Searching crystals that contain silicon for a target minimum direct gap

The aim is to identify one of 12 crystals that contain silicon with a minimum direct gap of 4.79 eV, accurate to 0.20 eV, and HSE06@PBE calculations in GPAW are carried out candidate by candidate. All crystals were first relaxed at the PBE level, and these structures were then used throughout.

The mean atomic mass of every candidate is already known and is listed in the following table.

```json
[
  {"candidate": "SnSiO4 (F-43m)", "mean atomic mass (u)": 35},
  {"candidate": "Hf3Si3N8 (Pm)", "mean atomic mass (u)": 52},
  {"candidate": "SiGe4SnN8 (C2/m)", "mean atomic mass (u)": 39},
  {"candidate": "SnSiO4 (P-6m2)", "mean atomic mass (u)": 35},
  {"candidate": "Zr2SiSnO8 (I-4m2)", "mean atomic mass (u)": 38},
  {"candidate": "Cs2SiF6 (Fm-3m)", "mean atomic mass (u)": 45},
  {"candidate": "Si2Ge3PbN8 (Pm)", "mean atomic mass (u)": 42},
  {"candidate": "Al2SiO5 (Pnma)", "mean atomic mass (u)": 20},
  {"candidate": "RuSi (zinc blende)", "mean atomic mass (u)": 65},
  {"candidate": "Al2SiO5 (Pnnm)", "mean atomic mass (u)": 20},
  {"candidate": "Si4GeSn (Imm2)", "mean atomic mass (u)": 51},
  {"candidate": "SiGeO4 (P6_3)", "mean atomic mass (u)": 27}
]
```

Since earlier results for crystals that contain silicon show that those with a higher mean atomic mass mostly have a smaller minimum direct gap, the mean atomic mass of each candidate offered a guide to where its minimum direct gap would lie.

Beginning with Al2SiO5 (Pnma), one obtains a minimum direct gap of 6.94 eV. The value lies above the target, which points to a candidate whose mean atomic mass is higher. For SiGeO4, with 27 u, the result is 6.21 eV. On a linear estimate from the two latest results, the target corresponds to a mean atomic mass of roughly 41 u, so Si2Ge3PbN8 (42 u), the closest of those left, is calculated next and yields 2.45 eV. Because the last value is too low, SnSiO4 (F-43m) is chosen next for its lower mean atomic mass of 35 u, yielding 4.70 eV. The crystal thus satisfies the requirement, and the search concluded after four runs.